## Adjusting biaxial strain in the (0001) plane to reach a target in-plane stress in SiC (P6_3mc)

Target: an in-plane stress of -7.065 GPa for SiC (P6_3mc), within 1.000 GPa. Setting varied: biaxial strain in the (0001) plane. Method: non-SCC DFTB in DFTB+. Only the settings -2.4, -1.2, +1.2 and +2.4 % can be used here, so any value in between has to be judged from these runs.

We start at +2.4 %. This gives 9.746 GPa. The current value is too high, and more stretching needs more tensile stress. This points to +1.2 % as the next setting. The run gives 5.671 GPa. From a linear estimate through the last two points, the target should be reached at roughly -2.6 %. Running at the nearest setting, -2.4 %, gives -15.746 GPa. Fitting a straight line to the last two runs gives about -0.9 %. The nearest available setting, -1.2 %, yields -7.176 GPa. This is acceptably close to the target of -7.065 GPa, so the search is complete.

All of the runs discussed so far are summarised below, in the order in which they were performed.

```
strain (%),in-plane stress (GPa)
2.4,9.746
1.2,5.671
-2.4,-15.746
-1.2,-7.176
```